Which of 14 crystals of space group Imm2 has a band gap of 6.2 eV, within 0.2 eV? Candidates were calculated one at a time with HSE06 in VASP 6.6.1. Before these calculations, the structures had been relaxed with PBE.

Each candidate's mean atomic mass, known beforehand, is given in the table below.

| candidate | mean atomic mass (u) |
|---|---|
| Al2InAs2P | 58.3 |
| Al4InSb5 | 83.2 |
| K2NaLiAu4S4 | 85.4 |
| SrTiAl2O6 | 28.5 |
| AlGa2P3 | 43.2 |
| SnPb4Te4Se | 153.7 |
| GaIn4AsP4 | 72.8 |
| HfTi2GeO8 | 39.6 |
| NaLaZr2O6 | 44.0 |
| Si2N2O | 20.0 |
| RbK3Te4Se | 88.0 |
| Si2Ge3Sn | 65.5 |
| LaLuAl2O6 | 46.4 |
| ScAlBi2O6 | 58.6 |

The candidates were ordered using earlier results for crystals of space group Imm2: in those, a higher mean atomic mass mostly meant a smaller band gap.

The calculation for ScAlBi2O6, taken first, gave 2.7 eV.

The result was too low. Next came Si2N2O, with a lower mean atomic mass of 20.0 u, which gave 6.2 eV.

Its result matched 6.2 eV within the tolerance, which made it the crystal looked for.